### Finding the strain along [0001] under uniaxial stress at which Ti3AlC2 (P6_3/mmc) reaches a target mean nearest-neighbour distance

I looked for the strain along [0001] under uniaxial stress that brings the mean nearest-neighbour distance of Ti3AlC2 (P6_3/mmc) to 2.209 Å, within 0.001 Å, using PBEsol in Quantum ESPRESSO and trying one setting after another. The settings open to us are -1.5, 0, +1.5 and +3 %, and no other values can be run.

I started at 0 % and got 2.216 Å.

Since the value was too high and stretching a crystal usually moves its atoms apart, the sensible next step was -1.5 %. It gave 2.209 Å.

Since this lies within the tolerance, the search was complete after two runs.